# Screening films with (110) faces by electron affinity

Which of these 8 films with (110) faces has an electron affinity of 4.372 eV, give or take 0.050 eV? We work through them one by one with HSE06@PBE runs in GPAW 26.7.0. The crystal structures were relaxed beforehand with PBE. Each candidate's band gap is known from previous calculations and listed below.

| candidate | crystal structure | film | band gap (eV) |
|---|---|---|---|
| SnSeS(110) | Imma | 10.8 Å | 1.3 |
| GaAs(110) | zinc blende | 8.1 Å | 1.7 |
| AgInTe2(110) | I-42d | 4.6 Å | 2.2 |
| Hg3TeSe2(110) | – | 7 Å, Se at the surface | 1.0 |
| SiGe(110) | zinc blende | 5.9 Å, H-capped | 2.2 |
| Ga2SbAs(110) | – | 9 Å, As at the surface | 1.0 |
| MgGeP2(110) | I-42d | 4.1 Å | 2.1 |
| Cd7Se2S5(110) | – | 15 Å, Se at the surface | 2.0 |

The choice is guided by earlier results for films with (110) faces, where a larger band gap mostly came with a smaller electron affinity.

First candidate: Hg3TeSe2(110), with an electron affinity of 4.815 eV. Since the value exceeds the target, the next candidate is SnSeS(110), whose band gap is larger at 1.3 eV. Its result is 5.131 eV. That went the wrong way for SnSeS(110). Band gap clearly isn't the whole story, but the search goes on. Since the value exceeds the target, the next candidate is Cd7Se2S5(110), whose band gap is larger at 2.0 eV. Its result is 4.338 eV. That matches 4.372 eV within the tolerance, so this is our crystal.